At what biaxial strain in the (001) plane does HgPd (P4/mmm) reach a density of 13.916 g/cm³, to within 0.007 g/cm³? Calculations with PET-OMat-S in UPET can settle this. The settings available are 0, +1.5, +3 and +4.5 %. No other values can be run.

The first run, at +1.5 %, gives 13.983 g/cm³. At this point the result is too high. The physics helps here: stretching a crystal usually lowers its density. So +4.5 % is the sensible next step, and it returns 13.903 g/cm³. Since +1.5 % and +4.5 % bracket the target, I tried +3 %, which lies between them. That gives 13.920 g/cm³. The result is within the tolerance around the target, which ends the search after three runs. For exactly 13.916 g/cm³, interpolation between the runs gives about +3.35 %.